# Dependence of the lattice parameter a of ZrSiS (P4/nmm) on the share of Zr replaced by Hf

At what share of Zr replaced by Hf does the lattice parameter a of ZrSiS (P4/nmm) come to 3.519 Å, within 0.001 Å? To find out, calculations were run with PET-MAD-S 1.6+D3(BJ) in UPET. Calculations are available only at the settings 0, 25, 50, 75 and 100 %.

At 0 %, the first calculation yields 3.532 Å.

First run: extreme setting, value too high. Only the settings on one side remain, so 50 % comes next. Result: 3.519 Å.

That result is within the tolerance, and the search is complete after two runs.